Which of these 14 crystals that contain phosphorus reaches a transverse speed of sound of 2.416 km/s, within 0.100 km/s? Candidates are calculated singly with GFN1-xTB in tblite.

Start from volume per atom, known for each candidate from earlier calculations.

| candidate | structure | volume per atom (Å³) |
|---|---|---|
| Al2Ga2BP5 | R3m | 19.992 |
| Ga4SbAs2P | I-42m | 24.716 |
| Al5GaAsP5 | Pmm2 | 21.566 |
| B4As3P | P-43m | 12.805 |
| Ga2AsP | Cm | 23.176 |
| Al5InAsP5 | R3 | 22.217 |
| BP | zinc blende | 11.969 |
| Al3BAsP3 | Pmm2 | 19.001 |
| Ga5SbAs3P | R3m | 24.654 |
| Al5InAs5P | Cm | 22.212 |
| AlB5P6 | Cm | 13.465 |
| Al5InP6 | Pmm2 | 22.318 |
| In3AsP2 | Cmc2_1 | 27.035 |
| Al2Ga2SbAsP2 | Pm | 23.176 |

Earlier results for crystals that contain phosphorus show that a larger volume per atom mostly goes with a lower transverse speed of sound. This guides the choice.

The search begins with Al5InP6, giving 3.437 km/s. This is too high, so a crystal with a larger volume per atom comes next: Ga4SbAs2P, with a volume per atom of 24.716 Å³. It gives 2.450 km/s. Its value matches 2.416 km/s within the tolerance, so this is the crystal looked for.